## Minimum direct gap across crystals of space group I-42d: looking for a match

I want to find which of 10 crystals of space group I-42d has a minimum direct gap of 3.0 eV, within 0.1 eV. I calculate the minimum direct gap for one candidate at a time with G0W0@r2SCAN in VASP. The crystal structures had been relaxed with r2SCAN before these calculations.

The mean atomic mass is already known for every candidate and is listed below.

| candidate | mean atomic mass (u) |
|---|---|
| Mg2SeS | 39.91 |
| BeGeAs2 | 57.87 |
| LiYS2 | 39.99 |
| LiInS2 | 46.47 |
| Cd2SeS | 83.96 |
| ZnGeAs2 | 71.96 |
| LiAlSe2 | 47.97 |
| LiGaSe2 | 58.65 |
| LiAlS2 | 24.51 |
| LiInSe2 | 69.93 |

From what I have seen before for crystals of space group I-42d, the minimum direct gap tends to fall as the mean atomic mass rises. I pick candidates on that basis.

Starting with LiGaSe2, I get a minimum direct gap of 3.8 eV. To bring the value down I chose LiInSe2, whose mean atomic mass of 69.93 u is higher. Its result is 3.0 eV. That matches 3.0 eV within tolerance, so I have my crystal.